# Searching over share of Ga replaced by Al for a target effective electron mass in Ga2In2SeS3 (single layer)

At which share of Ga replaced by Al does the effective electron mass of Ga2In2SeS3 (single layer) come to 0.33 mₑ, within 0.02 mₑ? I answered this with TPSS calculations in VASP 6.6.1. All structures come from an earlier relaxation with r2SCAN, and I used them as they were. The settings are limited to 0, 25, 50, 75 and 100 %, so any run has to use one of them.

At 0 %, the first run gave 0.22 mₑ. The first run, made at the limit of the available settings, produced a value that was too low. All remaining candidates therefore lay on one side of it, and of these I took 25 %, which gave 0.24 mₑ. The value moved the right way, not far enough. At 75 %, further on, I got 0.33 mₑ. Since this lies within the tolerance, no further runs were needed. The search took three runs in total.

All runs mentioned so far are listed below in the order in which they were run.

| share replaced (%) | electron mass (mₑ) |
|---|---|
| 0 | 0.22 |
| 25 | 0.24 |
| 75 | 0.33 |